The aim is to find the pressure at which TaNb3As2N2 (Cm) has a density of 9.36 g/cm³, within 0.01 g/cm³. Each run is a PET-OMat-S calculation in UPET 0.3.1. The available settings are 0, 1.5, 3 and 4.5 GPa, and runs at any other setting are not possible.

At 0 GPa, the result is 9.23 g/cm³.

Value too low. The correction follows from the fact that pressure raises the density, so 3 GPa is run next and gives 9.36 g/cm³.

That meets the target of 9.36 g/cm³. Search complete.